Among 12 crystals that contain oxygen, a crystal with a band gap of 2.04 eV (tolerance 0.20 eV) is sought. Candidates are calculated one after the other with r2SCAN+D3(BJ) using VASP. The crystal structures were relaxed beforehand with PBE.

For each candidate, the mean atomic mass is available in advance, as shown below.

```
candidate	structure	mean atomic mass (u)
Mg2SiGeO6	R3	24.5
MgSnO3	C2/m	38.2
In2O3	Pbcn	55.5
Mg2ZnCd3O6	C2/m	45.6
SnSiO4	I-4	35.1
NaHO	Cmcm	13.3
Li3CuO3	P4_2/mnm	18.9
RbAg3O2	P-3m1	73.5
ZnIn4CuO8	F-43m	51.2
Ag2CO3	C2/c	46.0
AlPO4	P2_1	20.3
MgZnCd4O6	Cm	52.9
```

In earlier results for crystals that contain oxygen, the mean atomic mass and the band gap mostly change in opposite directions: a higher mean atomic mass is accompanied by a smaller band gap. The choice of candidates follows this trend.

The search is begun with MgZnCd4O6, for which 0.47 eV is obtained. Since the result is too low, a lower mean atomic mass is required. The candidate MgSnO3 (38.2 u) gives 2.54 eV. By a straight line through the last two points, the target lies near a mean atomic mass of 41.8 u. Mg2ZnCd3O6, with 45.6 u, comes closest and gives 1.14 eV. On the basis of the results obtained and the rule by which the search was guided, the wanted crystal is expected to have a mean atomic mass between 38.2 u and 45.6 u. No untried candidate falls within this range, and the search is therefore closed without a match. The closest result, 2.54 eV, was obtained for MgSnO3.